# Finding the pressure that gives YAlO3 (R32) a chosen volume per atom

The question here is which pressure brings the volume per atom of YAlO3 (R32) to 11.14 Å³, with a tolerance of 0.02 Å³. The runs were done with PBEsol in VASP 6.6.1. Runs are possible only at the following settings: 0, 2, 4, 6 and 8 GPa.

At 0 GPa, the first result is 11.31 Å³.
The current result is too high. We know that pressure lowers the volume per atom, so we move to 4 GPa, and the value there is 11.07 Å³.
From the last two runs, a linear estimate places the target at about 2.8 GPa. At 2 GPa, the nearest available setting, we obtain 11.19 Å³.
The search stops without a setting that hits 11.14 Å³ within the tolerance. The results for the neighbouring settings 2 GPa and 4 GPa bracket the target, and 2 GPa is the closer of the two, at 11.19 Å³. A linear estimate places the target at roughly 2.8 GPa.